At what share of Zn replaced by Cd does the density of MgZn3O4 (Amm2) come to 5.40 g/cm³, within 0.04 g/cm³? Calculations with SevenNet-l3i5 in SevenNet 0.13.0 provide the answer. Only a fixed set of settings could be run, namely 0, 33.3, 66.7 and 100 %.

At 0 %, the first calculation yielded 4.78 g/cm³. At the extreme setting used first, the result came out too low. This left settings on one side only, and the following run, at 33.3 %, gave 5.11 g/cm³. The last two runs, joined by a straight line, point to about 63 %. I therefore calculated at 66.7 % and obtained 5.40 g/cm³. I reached the target after three runs: 66.7 % gives 5.40 g/cm³.